**Co5Pd3 (Pm): setting the density by biaxial strain in the (100) plane**

We look for the biaxial strain in the (100) plane that gives Co5Pd3 (Pm) a density of 10.223 g/cm³, to within 0.010 g/cm³. Each run is an MEAM calculation in LAMMPS. Only a limited set of settings is available. It consists of -1, -0.5, 0, +0.5 and +1 %.

First try: −0.5 %. This gives 10.168 g/cm³. Our value is too low. Because stretching a crystal usually lowers its density, the search moves toward −1 %. That run gives 10.223 g/cm³. The search ends at −1 %. Its value of 10.223 g/cm³ lies within the tolerance. Total: two runs.